Target: an ionisation energy of 4.69 eV, within 0.06 eV. Candidates: 11 films with (110) faces. Method: revPBE in GPAW 26.7.0, one candidate at a time. The structures used here come from an earlier relaxation with PBE. Earlier calculations give the band gap of every candidate. The values are listed below.

```
candidate     crystal structure                   film  band gap (eV)
SiGeSn2(110)               C2/m        6.1 Å, H-capped           1.69
PbTe(110)             rock salt                  4.6 Å           1.20
CdSe(110)           zinc blende                 13.2 Å           1.20
CuBr(110)           zinc blende                 10.1 Å           0.98
CuInS2(110)               I-42d                  7.9 Å           0.70
InAgS2(110)               I-42d                  8.4 Å           1.24
TiPtSi(110)        half-Heusler                 10.4 Å           0.16
SiO2(110)                C222_1                 13.2 Å           1.69
GaP(110)            zinc blende                  3.9 Å           1.99
Ga2SbP(110)                   –  9 Å, P at the surface           0.42
AlCuTe2(110)              I-42d                  4.3 Å           1.95
```

The search relies on a rule for films with (110) faces. From earlier results, those with a larger band gap mostly show a higher ionisation energy.

The first candidate is GaP(110). Its ionisation energy comes out as 5.57 eV. Above the target, so we move to a smaller band gap. PbTe(110) has 1.20 eV and gives 4.67 eV. This crystal meets the target of 4.69 eV. The search ends here.